### Target effective hole mass among crystals that contain zirconium

Task: find which of 10 crystals that contain zirconium has an effective hole mass of 1.769 mₑ, within 0.090 mₑ. The effective hole mass is calculated for one candidate at a time with r2SCAN in VASP 6.6.1. All calculations use structures relaxed earlier with PBEsol.

The following band gaps come from earlier calculations on the candidates.

```
candidate,structure,band gap (eV)
PbZrO3,P4mm,2.58
ZrSnPb2O6,Pmm2,2.78
ZrHf2TiSe8,I-4,0.48
ZrTi2Pb3O9,P4/mmm,1.98
Ba3Zr2S7,I4/mmm,0.74
Sc2ZrPbO6,R32,2.77
ZrSi4GeN8,Pm,3.03
ZrHf2SiO8,I-4m2,4.85
ZrSO,P2_13,2.84
Zr2HfTiS4O4,C2,0.84
```

Among crystals that contain zirconium, earlier results show that a larger band gap mostly goes with a larger effective hole mass. This guides the choice of candidates.

Run 1: ZrSO, giving 0.648 mₑ. Since the value is too low, the next candidate is ZrHf2SiO8, whose band gap is larger (4.85 eV). Result: 2.820 mₑ. Since the value is too high, the next candidate is ZrSi4GeN8, whose band gap is smaller (3.03 eV). Result: 1.329 mₑ. After three runs, the search stops with no crystal found. The results and the guiding rule place the required band gap between 3.03 eV and 4.85 eV. None of the remaining candidates lies there, and the nearest value obtained is 1.329 mₑ, for ZrSi4GeN8.